### Strain along [001] under uniaxial stress required for a target Fermi velocity in HfN (rock salt)

For HfN (rock salt), the strain along [001] under uniaxial stress giving a Fermi velocity of 10.729 ×10⁵ m/s, within 0.020 ×10⁵ m/s, was sought. The runs used PBEsol in the unnamed code. Runs were available for 0, +1, +2 and +3 %, and only for these.

The run at 0 % came first and yielded 11.016 ×10⁵ m/s. The value from the first run was too high. That run had used an extreme setting, so all remaining settings lay on one side of it, and +2 % came next, giving 10.724 ×10⁵ m/s. The search ended here, since the result was within the tolerance. Exactly 10.729 ×10⁵ m/s corresponded to about +1.97 %, by interpolation between the runs.